This entry determines the share of N replaced by P at which GaN (rock salt) attains a maximum zone-centre vibration frequency of 503 cm⁻¹, within a tolerance of 20 cm⁻¹. The calculations use HSE06 and were run in the unnamed code. The available settings are restricted to 0, 25, 50, 75 and 100 %, and no intermediate values can be computed.

The initial run is made at 50 %. It gives 409 cm⁻¹. The result lies below the target. To establish which way to move, a second run is made at 75 %, yielding 324 cm⁻¹.

Drawing a straight line through the two most recent results, one expects the target at roughly 22 %. At 25 %, the nearest setting to this, the value is 496 cm⁻¹. The result is thus close enough to the target, and the search is complete after three runs.